# Screening crystals of space group C222 that contain phosphorus by lattice parameter b

The goal is a crystal with a lattice parameter b of 17.8293 Å, within 0.1000 Å. The candidates are 13 crystals of space group C222 that contain phosphorus. We compute them one after another with MACE-MPA-0 in MACE.

Each candidate is listed with its known mean atomic mass.

| candidate | mean atomic mass (u) |
|---|---|
| B6SbAsP4 | 32.1 |
| AlGa2P3 | 43.2 |
| Ga4B2SbAsP4 | 51.8 |
| Al3In3As4P2 | 65.6 |
| AlGa2In3As4P2 | 72.7 |
| In3As2P | 87.5 |
| Al2B4PN5 | 16.5 |
| Al3P2N | 26.2 |
| Ga3AsP2 | 57.7 |
| Ga3Sb2P | 80.6 |
| Al2B4P5N | 22.2 |
| Ga3In3As4P2 | 76.3 |
| Al4Ga2SbAs4P | 58.3 |

Previous results on crystals of space group C222 that contain phosphorus indicate that the lattice parameter b is mostly larger where the mean atomic mass is higher. The search relies on this trend. We start with Al4Ga2SbAs4P, which gives 17.2077 Å. The result is too low. We therefore pick a crystal with a higher mean atomic mass: Al3In3As4P2, at 65.6 u. It gives 17.6223 Å. The last two results define a straight line. It meets the target at a mean atomic mass of roughly 69.2 u. We take AlGa2In3As4P2 (72.7 u), the nearest candidate left, and obtain 17.7119 Å. By a linear estimate, the target corresponds to a mean atomic mass of about 82.0 u. Ga3Sb2P, at 80.6 u, is the nearest remaining choice. It yields 17.8347 Å. This lies within the tolerance, so this crystal is the one looked for.